A target formation energy among crystals of four elements

The goal is to find, among 13 crystals of four elements, one with a formation energy of -3.18 eV/atom to within 0.07 eV/atom. We compute the formation energy candidate by candidate, using MACE-MPA-0+D3(BJ) in MACE.

From earlier calculations we already know the volume per atom of each candidate:

```
candidate            volume per atom (Å³)
Nb2PbBi2O9 (I4/mmm)                  13.8
Mg3Zn3SeO5 (R32)                     13.1
LuTaSi2O8 (I-4)                       9.8
Ga2In2As3N (Pm)                      21.9
Zr2HfTiO8 (I-4)                      11.2
Li2SnTeO6 (R3)                       10.5
CaMgPBr (R3m)                        23.8
BaYbPCl (R3m)                        29.4
SrTiAl2O6 (R32)                      10.1
K3Ca2SbO6 (Fddd)                     15.0
Sr2NbGaO6 (Fm-3m)                    12.5
BaHfAl2O6 (Imm2)                     11.1
Y2Sc2AlN5 (R-3m)                     11.9
```

Going by earlier results for crystals of four elements, those whose volume per atom is larger mostly have a formation energy that is higher. That steers the next pick.

1. First up is Ga2In2As3N, at -0.12 eV/atom.
2. The result exceeds the target, and the search turns to a smaller volume per atom. The choice is LuTaSi2O8, at 9.8 Å³, which yields -3.18 eV/atom.

So this is the crystal we were looking for.